The aim was to find the pressure at which the lattice parameter b of Si2GeSnO8 (Pm) reached 2.877 Å, within 0.001 Å. This was determined by calculations with PBE in VASP. Runs were possible only at the following settings: 0, 2.5, 5 and 7.5 GPa.

The search began at 0 GPa, where the result was 2.890 Å. The current value was too high, and because pressure usually shortens the lattice parameters, the search turned to the side this implied. At 2.5 GPa the result was 2.883 Å. A straight line through the last two results reached the target at about 4.6 GPa. The nearest available setting was 5 GPa, which gave 2.877 Å. The value was within the tolerance, so the search concluded after three runs.